This section finds the pressure giving Li2HfF6 (P-31m) an electronic permittivity of 2.346, within 0.007, using LDA calculations in Quantum ESPRESSO. Structure relaxation was carried out with r2SCAN prior to the calculations reported here. Calculations are available only at 0, 3, 6 and 9 GPa.

Starting value: 2.389 at 6 GPa.

The value is above the target, and the direction of change is not yet known. A second run at 9 GPa gives 2.412.

From the last two points, a straight line predicts the target at about 0.4 GPa. Running at 0 GPa, the nearest available value, gives 2.328.

A straight line through the last two runs reaches the target at about 1.9 GPa. The nearest available setting is 3 GPa, which gives 2.361.

No setting reaches the target. 0 GPa and 3 GPa are neighbouring settings whose results bracket 2.346, but neither lies within the tolerance. The closest is 3 GPa, with 2.361. Linear interpolation between the two results reaches 2.346 at about 1.6 GPa.